# Finding the strain along [001] under uniaxial stress for a set uniaxial stress in Zn3Ni3Au2 (P-4m2)

The task is to find the strain along [001] under uniaxial stress that brings the uniaxial stress of Zn3Ni3Au2 (P-4m2) to -1.5 GPa, within 0.2 GPa. Each run uses PBEsol in Quantum ESPRESSO 7.5. Runs are possible at -1.5, -0.75, +0.75 and +1.5 % only.

The first run, at -0.75 %, gives -0.7 GPa. The current value is too high. It is known that more stretching needs more tensile stress. This points the search to -1.5 %, and the run there gives -1.5 GPa. With this result inside the tolerance, the search concludes after two runs.